We want the strain along [110] under uniaxial stress at which the minimum direct gap of Si5Ge3 (P-43m) reaches 0.631 eV, within 0.010 eV. r2SCAN calculations in GPAW answer this. Only a fixed set of settings is available: -2.25, -1.5, -0.75 and 0 %.

We begin with -1.5 %. This gives 0.550 eV. The value is too low. One run does not show which way to go, so we try -0.75 %. It gives 0.631 eV. We are within the tolerance now, and the search stops after two runs.